Which biaxial strain in the (010) plane gives Zn4TeSe2S (Pm) a strain normal to the plane of -0.80 %, to within 0.10 %? Runs with Stillinger-Weber in LAMMPS 22 Jul 2025 settle the question. Only the settings -1.5, -0.75, +0.75 and +1.5 % are available for runs.

You start at -1.5 % and obtain 1.14 %. So far the result is too high. We know that a crystal that is stretched in a plane usually gets thinner across it. This tells us which side to search, and the next run uses -0.75 %, which gives 0.56 %.

A straight line through the two latest points meets the target at roughly +1.01 %. At +0.75 %, the nearest setting, the result is -0.57 %. That step helps but falls short, so you go on to +1.5 %, which yields -1.14 %. None of the available settings works. The results for +0.75 % and +1.5 % enclose the target of -0.80 %, and both lie outside the tolerance. Of the two, +0.75 % comes closest with -0.57 %. A linear estimate places the target at about +1.05 %.